Dependence of the mean nearest-neighbour distance of YScGa2N4 (Cm) on pressure

At which pressure does the mean nearest-neighbour distance of YScGa2N4 (Cm) equal 2.1075 Å, within 0.0003 Å? PBE calculations in the unnamed code are used to answer this. Runs are available at 0, 3, 6 and 9 GPa and at no intermediate or further settings.

A first run at 0 GPa results in 2.1163 Å.

Because pressure usually brings the atoms closer together, a value that is too high indicates which side to search. The next setting was 3 GPa, and the result was 2.1119 Å.

The straight line through the two most recent results crosses the target at about 6.0 GPa. At 6 GPa, the nearest setting available, the result is 2.1084 Å.

Since the value moved toward the target but did not reach it, the next run is at 9 GPa, further in the same direction. It gives 2.1069 Å.

The search ends without a setting that fits. Between 6 GPa and 9 GPa, two neighbouring settings, the result passes 2.1075 Å, yet neither is close enough. The best is 9 GPa at 2.1069 Å. Interpolating linearly gives about 7.8 GPa for the target.